Which of 14 crystals of the NiAs type has a mean nearest-neighbour distance of 2.0939 Å, within 0.0200 Å? The mean nearest-neighbour distance is calculated with MACE-MPA-0 in MACE 0.3.16, one candidate at a time. Below, the candidates are listed with their known mean atomic masses.

| candidate | mean atomic mass (u) |
|---|---|
| NbS | 62.48 |
| LaTe | 133.25 |
| FeTe | 91.72 |
| HfSe | 128.73 |
| NbP | 61.94 |
| TaS | 106.50 |
| HfN | 96.25 |
| VS | 41.50 |
| ZnS | 48.72 |
| MoP | 63.46 |
| VSe | 64.96 |
| VN | 32.47 |
| TiSe | 63.42 |
| PdTe | 117.01 |

For crystals of the NiAs type, earlier results suggest that mean atomic mass and mean nearest-neighbour distance rise together: a higher mean atomic mass usually means a larger mean nearest-neighbour distance. This is how the candidates are chosen. The first candidate is TaS, with a mean nearest-neighbour distance of 2.5177 Å. The result is too high. We move to a crystal with a lower mean atomic mass, NbS (62.48 u), which gives 2.5340 Å. Against expectation, the result for NbS is further off. So more than the mean atomic mass matters, and we keep searching. Since the value lies above the target, we take VN, whose mean atomic mass is lower at 32.47 u. Its result is 2.0820 Å. This crystal is the one that was looked for, so the search stops here.